Target: a maximum zone-centre vibration frequency of 239.72 cm⁻¹ for Bi4TeSe5 (C2/m), within 1.00 cm⁻¹. Setting to vary: share of Se replaced by S. Each value is calculated with PET-OMat-S+D3(BJ) in UPET. Only 40, 60, 80 and 100 % can be used as settings.

At 100 %, the first run gives 255.93 cm⁻¹. The first run used the setting at one end of the range, and its value came out too high. Only settings on one side remain, so 60 % is next. It gives 232.42 cm⁻¹.

The linear estimate from the last two runs is about 72 %. We take 80 %, the closest available setting. The result is 239.45 cm⁻¹. That is close enough to 239.72 cm⁻¹. We stop here.